The question here is at which share of W replaced by Mo the formation energy of WO3 (P4/ncc) reaches -2.05 eV/atom, within 0.01 eV/atom. We answer it with r2SCAN calculations in the unnamed plane-wave code. The available settings are limited to 0, 25, 50, 75 and 100 %.

The first calculation is done at 25 %. It comes out at -2.24 eV/atom.
Too low so far. To see which way the value moves, we make a second run at 0 %, which gives -2.31 eV/atom.
A straight line through the last two runs reaches the target at about 93 %. The nearest setting available is 100 %, which gives -2.05 eV/atom.
The result is close enough to the target, so we are done after three runs.